## Controlling the density of CuSbBr4 (P2/m) with the pressure: a worked exercise

Exercise: find the pressure for which the density of CuSbBr4 (P2/m) equals 5.587 g/cm³ to within 0.020 g/cm³. We use LDA, as implemented in VASP. Only the settings 0, 1, 2 and 4 GPa are available for the calculations.

Step 1: run at 0 GPa. The value is 5.328 g/cm³. We have a value that is too low. It is known that pressure raises the density. That points the search toward 2 GPa. With 2 GPa we obtain 5.595 g/cm³. That is close enough to 5.587 g/cm³. No further run is needed. A finer estimate by interpolation puts exactly 5.587 g/cm³ at about 1.94 GPa.